I looked for the pressure that brings the lattice parameter b of GaB3P2N2 (Amm2) to 6.0283 Å, within 0.0030 Å, using LDA in VASP and trying one setting after another. Runs are possible only at 0, 1.5, 3 and 4.5 GPa, so that is the set of settings to choose from.

The first setting was 0 GPa, with a result of 6.0739 Å. Since the value was too high and pressure usually shortens the lattice parameters, the sensible next step was 1.5 GPa. It gave 6.0502 Å.

A straight line through the last two runs reaches the target at about 2.9 GPa, and the nearest setting available is 3 GPa, which gave 6.0278 Å. Since this lies within the tolerance, the search was complete after three runs.

All of the runs described so far are listed below, from first to last.

| pressure (GPa) | b (Å) |
|---|---|
| 0 | 6.0739 |
| 1.5 | 6.0502 |
| 3 | 6.0278 |